# Search over shear strain between [11-20] and [0001] for a target minimum direct gap in PtS2 (CdI2 type)

For PtS2 (CdI2 type), the shear strain between [11-20] and [0001] is adjusted until the minimum direct gap comes to 1.703 eV, within 0.010 eV. The minimum direct gap is calculated with HSE06+D3 in VASP 6.6.1. Runs are available only at 0, +2.25, +4.5 and +6.75 %.

The search starts at +4.5 %. The result is 1.560 eV. The value is below the target. The direction is not yet known. A second run at 0 % gives 1.697 eV. This is within the tolerance of the target, so the search stops.